The task: find the biaxial strain in the (0001) plane at which K2TeO3 (P-3) has an electronic permittivity of 2.948, within 0.005. We use PBEsol in VASP 6.6.1 for each run. Keep the available settings in mind. They are -4.5, -3, -1.5 and 0 %, and nothing in between.

First run: at 0 %, we get 2.910. The first run sat at one end of the settings, and the value was too low. There is nowhere to go but the other way. So the next run uses -1.5 %, which gives 2.948. That is within the tolerance, so the search stops here.